# Picking a crystal by its formation energy from crystals that contain tin

To find which of 9 crystals that contain tin has a formation energy of -0.4059 eV/atom, within 0.0400 eV/atom, we run PET-OMAD-S calculations in UPET on one candidate at a time.

Here is the mean nearest-neighbour distance of each candidate, as found in earlier calculations.

```
candidate,structure,mean nearest-neighbour distance (Å)
SnPbC2,P-4m2,2.2090
Cs2SnPbBrCl5,P4/mmm,3.0116
Zn3Pt3Sn2,R3m,2.5873
In3Ag3SnSb,Pmm2,2.8880
Li2HgSn,F-43m,2.9092
NbSnC2,R3m,2.1009
Au6GeSn,Pmm2,2.8694
Cu3Au3Sn2,Amm2,2.6453
Ba2Ge5Sn,Amm2,2.8503
```

We can use a trend from earlier results: in crystals that contain tin, a larger mean nearest-neighbour distance usually comes with a lower formation energy.

Starting with SnPbC2, we get a formation energy of 1.1260 eV/atom.

Too high. We pick a crystal with a larger mean nearest-neighbour distance, Li2HgSn (2.9092 Å), and get -0.3883 eV/atom.

This is the crystal we were looking for.